# The pressure at which Zr3HfO8 (Cmmm) reaches the density I was after

My question here is simple: what pressure brings the density of Zr3HfO8 (Cmmm) to 7.511 g/cm³, give or take 0.008 g/cm³? To find out, I ran PBEsol calculations in VASP. The settings available to me were limited to 0, 2, 4 and 6 GPa.

I started at 0 GPa and got 7.457 g/cm³. So far the value was too low. It is well established that pressure raises the density, so the next setting to try was 2 GPa, and it gave 7.513 g/cm³. That result lies within the tolerance, so two runs were all it took.